At which pressure does SiGeO4 (Fmmm) reach a lattice parameter a of 5.383 Å, within 0.002 Å? This is answered with rigid-ion Morse calculations in LAMMPS 22 Jul 2025. Only the settings 0, 3, 6 and 12 GPa are available for calculation.

The first run, at 0 GPa, gives 5.421 Å. The search has so far given a value that is too high. We used the fact that pressure usually shortens the lattice parameters to choose the next setting. That setting is 3 GPa. The result is 5.398 Å. From a straight line through the last two results, the target lies at about 5.0 GPa. The next run is at 6 GPa and gives 5.383 Å. This is within the tolerance. The search is complete.